Question: for which strain along [110] under uniaxial stress is the mean nearest-neighbour distance of AlAgTe2 (I-42d) equal to 2.6764 Å, within 0.0001 Å? I settle it with calculations at the r2SCAN level in the unnamed plane-wave code. For the calculations, I am limited to -1.6, -0.8, 0, +0.8 and +1.6 %.

A first run at 0 % yields 2.6756 Å. So far the value is too low. From physics, stretching a crystal usually moves its atoms apart. I therefore continue with +1.6 %, and the result is 2.6764 Å. This satisfies the tolerance, so no further run is needed.